Target: a strain normal to the plane of -1.48 % for SiO2 (C2), with a tolerance of 0.20 %. The setting to vary is the biaxial strain in the (001) plane, and the calculations use PET-OMAD-S in UPET. Only the settings -2, -1, +1 and +2 % are available, so the search is limited to these values.

The search opens with a run at +1 %, which gives -0.76 %. Our value is too high, and a crystal that is stretched in a plane usually gets thinner across it. The search therefore moves to +2 %, where we get -1.55 %. That result is close enough to the target of -1.48 %, and we stop after two runs.